### Steering CoNiB (Ima2) towards a target density through the biaxial strain in the (001) plane

The question is simple: for which biaxial strain in the (001) plane does the density of CoNiB (Ima2) come to 8.149 g/cm³, within a margin of 0.010 g/cm³? Calculations with PET-OMat-S in UPET 0.3.1 supply the answer. Only certain settings are open to the calculations here, namely -1.6, -0.8, 0, +0.8 and +1.6 %.

At +1.6 %, the starting point, the result is 8.051 g/cm³. So far the value is too low. Since stretching a crystal usually lowers its density, the next setting to try is 0 %, which gives 8.193 g/cm³. Drawing a straight line through the two most recent results puts the target near +0.50 %. We run at +0.8 %, the closest setting on offer, and get 8.124 g/cm³. No setting meets the target of 8.149 g/cm³. It lies between the values for the adjacent settings 0 % and +0.8 %, and both fall outside the tolerance. +0.8 % comes closest, with 8.124 g/cm³. A simple linear interpolation puts the crossing point at around +0.51 %.

Here, for completeness, are all the calculations in the order they were done.

| strain (%) | density (g/cm³) |
|---|---|
| 1.6 | 8.051 |
| 0 | 8.193 |
| 0.8 | 8.124 |